Which of 16 crystals of space group R-3m has a phonon-limited resistivity at 300 K of 8.2 μΩ cm, within 2.0 μΩ cm? The phonon-limited resistivity at 300 K is calculated for one candidate at a time, with r2SCAN in the unnamed plane-wave code. The following table shows the Drude plasma energy for each candidate, taken from earlier calculations.

```
candidate  Drude plasma energy (eV)
ScHfN2                        6.772
Hf2C                          4.196
ZrHfN2                        7.868
TiAlC2                        5.748
InCd2N                        4.876
Hf2InC                        4.280
LaZrN2                        5.381
Au                            8.995
InCuSn                        7.334
Ta2Al3Pt                      3.997
Zr3Mo2                        3.972
RhIr                          9.873
Ru                            7.683
Ta2Al3Co                      3.386
ZrTiC2                        3.531
Sc2SeS                        3.820
```

Earlier results for crystals of space group R-3m suggest a rule. A higher Drude plasma energy mostly comes with a lower phonon-limited resistivity at 300 K. Candidates were chosen with this in mind.

The first candidate is LaZrN2. Its phonon-limited resistivity at 300 K is 21.0 μΩ cm. This is too high. A crystal with a higher Drude plasma energy is next. This is ScHfN2, with a Drude plasma energy of 6.772 eV. It gives 10.9 μΩ cm. A straight line through the two latest results points to a Drude plasma energy near 7.144 eV. InCuSn has a Drude plasma energy of 7.334 eV, the closest among those left. The result is 8.4 μΩ cm. The crystal meets the condition. The search took three runs.